The question is which share of Se replaced by Te brings the band gap of CaSe (rock salt) to 1.721 eV, within 0.030 eV. Calculations with PBEsol in GPAW 26.7.0 answer it. Runs are possible only at 0, 25, 50, 75 and 100 %.

At 50 %, the first result is 1.561 eV. The result lies below the target. With one point, the trend is unknown. The next run, at 25 %, gives 1.734 eV. At 25 %, the result is 1.734 eV. This meets the target of 1.721 eV. The search took two runs.